## Finding the pressure that gives Sb4Te3S3 (C2/m) a target lattice parameter b

The aim of this search is to find the pressure at which the lattice parameter b of Sb4Te3S3 (C2/m) reaches 4.0740 Å, within 0.0030 Å. Each run is a PBE+D3(BJ) calculation in VASP. No run can be made at settings other than 0, 1, 2 and 3 GPa.

Starting at 2 GPa, the calculation returns 4.0269 Å. So far the value is too low. It is known that pressure usually shortens the lattice parameters, and this points to 1 GPa as the next setting. The run there returns 4.0490 Å. A linear estimate from the last two results places the target near -0.1 GPa. The next run is therefore at 0 GPa, the closest setting available, and it gives 4.0726 Å. The search is complete after three runs, because this value is within the tolerance.